## Which of the crystals of space group P1 reaches a target band gap

We search 13 crystals of space group P1 for one with a band gap of 2.81 eV within 0.10 eV, calculating the band gap with AM05 in SIESTA for one candidate at a time. For each candidate, the mean nearest-neighbour distance is known from earlier calculations and appears in the table below.

```
candidate    mean nearest-neighbour distance (Å)
K8TiPbO8                                    2.27
Zr3HfO8                                     2.08
Si10Ge5Sn                                   2.39
NbVZnCdO7                                   1.83
La2B4BrClO8                                 1.68
Zr3HfSe8                                    2.66
Ag4SiGeS6                                   2.28
Cu4SiGeS6                                   2.21
Zr3HfS8                                     2.52
AlGa2SbAs2                                  2.50
SiGe                                        2.40
Li4SiGeS6                                   2.24
MgTiS3                                      2.37
```

The choice follows a trend from earlier results for crystals of space group P1: those with a larger mean nearest-neighbour distance mostly show a smaller band gap.

Starting with Ag4SiGeS6, we find a band gap of 0.75 eV. The value falls short of the target, and we choose NbVZnCdO7, whose mean nearest-neighbour distance is smaller at 1.83 Å. It gives 2.74 eV. The result identifies this crystal as the one sought.